Which of 10 crystals that contain bismuth has a formation energy of −0.76 eV/atom, within 0.10 eV/atom? I calculate the formation energy candidate by candidate with PBEsol in VASP. Before starting, I collect the known mean nearest-neighbour distance of each candidate from earlier calculations in a table.

| candidate | mean nearest-neighbour distance (Å) |
|---|---|
| Y4BiSbS3 (P-6m2) | 2.79 |
| V2GaBiO8 (P-1) | 1.82 |
| NaBiO3 (R-3) | 2.16 |
| In3BiP2 (I-4m2) | 2.63 |
| TaNbBi2O8 (P2) | 2.00 |
| BiSbTe2Se (Imm2) | 3.03 |
| SiBi7 (Pm-3m) | 3.16 |
| MgReBiSb (I4/mmm) | 2.91 |
| AgPd2Bi (Heusler) | 2.84 |
| Sr2NbBiO6 (Pmm2) | 2.08 |

Among crystals that contain bismuth, a larger mean nearest-neighbour distance has mostly gone with a higher formation energy in earlier results. I let this guide my choice.

For the first candidate, V2GaBiO8, the result is −2.07 eV/atom. Too low. The next candidate has a larger mean nearest-neighbour distance: In3BiP2 (2.63 Å). The result is −0.05 eV/atom. The last value is too high. I continue with NaBiO3, whose mean nearest-neighbour distance of 2.16 Å is smaller, and get −1.24 eV/atom. After three runs I end the search here. By the results so far and the rule I followed, the mean nearest-neighbour distance of the wanted crystal should lie between 2.16 Å and 2.63 Å. None of the remaining candidates has a value in that range. The nearest I came was −1.24 eV/atom, for NaBiO3.